## Which of the crystals of four elements has the effective hole mass we are after?

Using revPBE in GPAW 26.7.0, we look for a crystal with an effective hole mass of 0.269 mₑ, within 0.060 mₑ, among 10 crystals of four elements. The candidates are calculated one by one. We start from the minimum direct gap of each candidate, which earlier calculations provide. The values are collected below.

```
candidate  structure  minimum direct gap (eV)
YSc2InN4        P4mm                     0.51
MgPbTeSe         R3m                     0.99
LaAl2BiO6        R32                     2.70
ScAl2GaN4       P3m1                     2.92
MgZn2SeS2       P3m1                     1.63
ScAlGaN3        I4mm                     0.93
LuAl2GaO6         R3                     3.60
CaHfAl2O6     P4/mmm                     2.87
Al2GaInO6         R3                     3.01
YAl2GaN4        P3m1                     2.39
```

We pick candidates with one trend in mind. In earlier results for crystals of four elements, a larger minimum direct gap mostly came with a larger effective hole mass. First we calculate ScAl2GaN4 and obtain 0.719 mₑ. The result is above the target. We therefore pick a crystal with a smaller minimum direct gap, YAl2GaN4 (2.39 eV), and get 0.868 mₑ. This goes against the rule of thumb: YAl2GaN4 takes us further from the target. Clearly the minimum direct gap is not the only factor, and the search goes on. Since we are above the target, we move to a smaller minimum direct gap and try MgPbTeSe, with a minimum direct gap of 0.99 eV. This gives 0.292 mₑ. This is within the tolerance, so this crystal is the one we were looking for.